The mean nearest-neighbour distance across crystals of two elements and the search for a match

Our target is a mean nearest-neighbour distance of 2.120 Å, within 0.040 Å, among 12 crystals of two elements. Candidates are calculated one at a time with PET-OMat-S in UPET. Below, the candidates are listed together with their known mean atomic mass.

| candidate | structure | mean atomic mass (u) |
|---|---|---|
| ZrTi2 | P6/mmm | 62 |
| NiB | Cmcm | 35 |
| LiHf2 | I4/mmm | 121 |
| SiGe | P-6m2 | 50 |
| PdGe | P6_3/mmc | 90 |
| AgO2 | Fd-3m | 47 |
| CoGe | NiAs type | 66 |
| Au3Sn | I4/mmm | 177 |
| FeCu3 | P4/mmm | 62 |
| Hf3Si2 | P4/mbm | 118 |
| VGe2 | P6_222 | 65 |
| PtSn4 | Ccce | 134 |

Among crystals of two elements, a higher mean atomic mass has mostly gone together with a larger mean nearest-neighbour distance in earlier results. This trend guides which candidate we try next. First in line is NiB. Its mean nearest-neighbour distance is 1.951 Å. The value lies below the target, so we move to ZrTi2, whose higher mean atomic mass of 62 u should help. It gives 2.820 Å. Following a straight line through the previous two results, the target lies at a mean atomic mass of about 40 u. We therefore take AgO2, whose mean atomic mass of 47 u is closest among the rest, and obtain 2.105 Å. This is within the tolerance of the target value, so this crystal is the one we were looking for, found after three runs.